Pressure needed for a chosen linear thermal expansion coefficient at 300 K in MgGeO3 (R-3)

Question: at which pressure does the linear thermal expansion coefficient at 300 K of MgGeO3 (R-3) reach 6.58 ×10⁻⁶/K, within 0.10 ×10⁻⁶/K? We answer this with PBEsol calculations in VASP 6.6.1. The list of possible settings is fixed: 0, 4, 8 and 12 GPa. Runs at other settings are not possible.

At 8 GPa, the first calculation gives 5.82 ×10⁻⁶/K. The result lies below the target. A second run at 12 GPa should show the direction. It gives 5.25 ×10⁻⁶/K. Drawing a straight line through the last two results gives about 2.7 GPa. The next run is at 4 GPa, the nearest option. The result is 6.59 ×10⁻⁶/K. The result falls within the tolerance. The search is done, with three runs in total.